**Matching a set ionisation energy for TiO2 (P4_2/mnm) by varying the thickness of a film with (100) faces**

This entry records a search for the thickness of a film with (100) faces that brings the ionisation energy of TiO2 (P4_2/mnm) to 7.973 eV, with a tolerance of 0.020 eV. Each run uses PBE in GPAW. All structures used here had previously been relaxed with PBEsol. Calculations are available only at 4.6, 6.9, 9.2 and 11.5 Å.

A first run at 6.9 Å yields 7.787 eV.

Too low, but with only one point the direction is unclear. A second run at 4.6 Å gives 7.986 eV.

This lies within the tolerance, so the search ends here.